For Al3Sb2As (P3m1), the biaxial strain in the (10-10) plane is sought that gives a density of 4.200 g/cm³, with a tolerance of 0.008 g/cm³. All runs use PET-OMAD-S in UPET. Calculations can be carried out at the following settings only: -3, -2, -1 and 0 %.

Run 1, at 0 %, gives 4.097 g/cm³. The current result is too low. It is known that stretching a crystal usually lowers its density, so the search moves to -2 %, where the value is 4.204 g/cm³. The value is within the tolerance, which ends the search after two runs.